Which of 11 crystals of three elements has an elastic constant C13 of 142.5 GPa, within 4.0 GPa? We calculate the elastic constant C13 one candidate at a time with LDA in VASP. For each candidate, the volume per atom has already been calculated, and these values are collected in the following table.

```
candidate         volume per atom (Å³)
Al2CS (P3m1)                      15.1
ScInN2 (P4/mmm)                   11.7
ScAlO3 (R32)                       9.8
YAgSe2 (P3m1)                     24.5
Pb2SeS (P4/mmm)                   26.4
Al3InSb4 (P-4m2)                  29.9
HfTi2Fe (P4/mmm)                  15.0
Al2InSb3 (P3m1)                   30.4
Mg3TeS2 (P3m1)                    25.1
BaCa2Bi2 (P-3m1)                  38.1
Si2GeC (P-4m2)                    14.8
```

Among crystals of three elements, a larger volume per atom has mostly gone with a lower elastic constant C13 in earlier results, which helped direct the search. Starting with BaCa2Bi2, the calculated elastic constant C13 is 23.3 GPa. To raise the result, we choose a crystal with a smaller volume per atom, Si2GeC at 14.8 Å³, which gives 98.0 GPa. The value falls short of the target, so the next candidate has a smaller volume per atom. This is ScAlO3, with 9.8 Å³, and it gives 141.2 GPa. This crystal therefore meets the target of 142.5 GPa, which completes the search after three runs.